At what share of Se replaced by S does the density of HgSe (zinc blende) come to 8.20 g/cm³, within 0.02 g/cm³? Calculations with Stillinger-Weber in LAMMPS answer this. The computed data cover only the settings 0, 25, 50, 75 and 100 %.

The first run, at 75 %, gives 7.85 g/cm³. This is too low, and the direction is not yet known, so a second run is made at 100 %, giving 7.69 g/cm³. A linear estimate places the target at about 20 %. The run at the nearest setting, 25 %, yields 8.13 g/cm³. Going further in the same direction, the run at 0 % gives 8.25 g/cm³. Between the neighbouring settings 0 % and 25 %, the result passes 8.20 g/cm³, but neither setting comes within the tolerance. 0 % comes closest, with 8.25 g/cm³. A linear estimate puts the target at about 10 %.

The table below gives every run in sequence.

```
share replaced (%),density (g/cm³)
75,7.85
100,7.69
25,8.13
0,8.25
```